The target is a maximum zone-centre phonon frequency without LO shift of 874.6 cm⁻¹, within 5.0 cm⁻¹. The candidates are 13 crystals of space group Pmmm that contain oxygen. They are calculated one after the other with r2SCAN in the unnamed plane-wave code.

The table lists the mean nearest-neighbour distance of each candidate from earlier calculations.

<table>
<tr><th>candidate</th><th>mean nearest-neighbour distance (Å)</th></tr>
<tr><td>GeSn3O8</td><td>1.9888</td></tr>
<tr><td>SiGeO4</td><td>1.8106</td></tr>
<tr><td>HfSiGe2O8</td><td>1.8690</td></tr>
<tr><td>SiGe2SnO8</td><td>1.8631</td></tr>
<tr><td>ZrHfSn2O8</td><td>2.0750</td></tr>
<tr><td>BaSrHfSnO6</td><td>2.2245</td></tr>
<tr><td>GeSnO4</td><td>1.9446</td></tr>
<tr><td>Hf3GeO8</td><td>2.0109</td></tr>
<tr><td>SiGe3O8</td><td>1.8415</td></tr>
<tr><td>ZrHfGe2O8</td><td>1.9622</td></tr>
<tr><td>SiGe2PbO8</td><td>1.8743</td></tr>
<tr><td>Ge3SnO8</td><td>1.8999</td></tr>
<tr><td>Si3GeO8</td><td>1.7801</td></tr>
</table>

Earlier results for crystals of space group Pmmm that contain oxygen show that a larger mean nearest-neighbour distance mostly goes with a lower maximum zone-centre phonon frequency without LO shift. This guides the choice among these candidates.

We start with SiGe2PbO8, which gives 895.2 cm⁻¹.

The result is above the target, so we pick a crystal with a larger mean nearest-neighbour distance. This is GeSnO4, with 1.9446 Å. It yields 863.8 cm⁻¹.

By a linear estimate, the target corresponds to a mean nearest-neighbour distance of about 1.9204 Å. Among those left, Ge3SnO8 (1.8999 Å) is closest. The calculation gives 871.7 cm⁻¹.

This is within the tolerance. The search is complete.